At what biaxial strain in the (001) plane is the mean nearest-neighbour distance of Si4GeSn5 (Imm2) equal to 2.5139 Å, within 0.0010 Å? We settle this with LDA calculations in VASP 6.6.1. Calculations can be done at -3, -2, -1 and 0 % and at no other settings.

We start at 0 % and get 2.5231 Å.
So far the result is too high. We know that stretching a crystal usually moves its atoms apart. That points us to -1 %, and this run gives 2.5139 Å.
This is within the tolerance, and no further runs are needed.